The task is to find a crystal with a minimum optical phonon frequency of 73.1 cm⁻¹, within 2.0 cm⁻¹, among 13 crystals of space group R3m. Calculations run one by one with PBE+D3(BJ) in the unnamed plane-wave code. The following table gives the bulk modulus of each candidate. All values come from earlier calculations.

| candidate | bulk modulus (GPa) |
|---|---|
| TiGePTe2 | 41.9 |
| Zn2NCl | 49.0 |
| La4Te3S3 | 31.0 |
| InS | 29.8 |
| GaInSeS | 30.1 |
| InTe | 23.7 |
| GaInTeSe | 26.3 |
| ZnSiCS | 69.1 |
| GaInSe2 | 28.4 |
| BiSbTe3 | 39.0 |
| Cd2PCl | 33.4 |
| InSe | 27.1 |
| Ga2TeSe | 28.8 |

For crystals of space group R3m, earlier results link bulk modulus and minimum optical phonon frequency. A higher bulk modulus mostly means a higher minimum optical phonon frequency. The next candidate is chosen on that basis.

First: TiGePTe2. Result: 53.4 cm⁻¹. The result is below the target. Zn2NCl has a higher bulk modulus (49.0 GPa) and is tried next. It gives 72.4 cm⁻¹. This is the crystal the search was for. The search ends.